Task: among 9 crystals that contain iron, find one with a Debye temperature of 327.46 K, within 4.00 K. Each candidate is calculated in turn with EAM in LAMMPS 22 Jul 2025. Earlier calculations give the mean nearest-neighbour distance of each candidate. The table lists them.

```
candidate	structure	mean nearest-neighbour distance (Å)
FeNi2Pt	R-3m	2.51
Fe14CoPd	Pm-3m	2.47
FePd3	Pmmm	2.66
Fe3CoNi5Pd3	Pmm2	2.55
FeCo4	C2/m	2.51
Fe3Co2Ni	P4/mmm	2.46
TiTaFe2	Heusler	2.62
Fe3Ni2Pt	C2/m	2.50
Fe2CoNi4Pt	Pmmm	2.50
```

Earlier results for crystals that contain iron help here. In these, the Debye temperature is mostly lower when the mean nearest-neighbour distance is larger. The first candidate is Fe14CoPd. Its Debye temperature comes out as 444.77 K. Above the target. The next candidate, TiTaFe2, has a larger mean nearest-neighbour distance of 2.62 Å. It gives 326.82 K. This crystal fits. The search stops here.